Solving for the share of Mg replaced by Ca at which MgH2 (rutile) reaches a target lattice parameter a

At which share of Mg replaced by Ca does the lattice parameter a of MgH2 (rutile) come to 4.6135 Å, within 0.0300 Å? We answer this with PBEsol calculations in VASP. The search is limited to the settings 0, 25, 50 and 100 %.

A run at 50 % comes first. It returns 4.7632 Å.
Too high. A single run cannot show the direction. The next run is at 100 %. It yields 4.9988 Å.
A straight line through the last two runs reaches the target at about 18 %. The nearest available setting is 25 %. It gives 4.6073 Å.
This matches the target of 4.6135 Å within the tolerance. The search ends after three runs.